To locate the biaxial strain in the (100) plane at which RhIrO4 (Cmmm) attains a strain normal to the plane of 0.453 % within 0.100 %, we performed PW91 calculations in SIESTA at several settings. Only the settings -2, -1, +1 and +2 % are admissible in the runs, which means that the search proceeds over these values alone.

The search opens with a run at +2 %, which gives -0.913 %.

As the current result is too low and a crystal that is stretched in a plane usually gets thinner across it, the search continues on the side this indicates, with -1 %. That run gives 0.496 %.

The run at -1 % gives 0.496 %, which is within the tolerance, so the search is complete after two runs.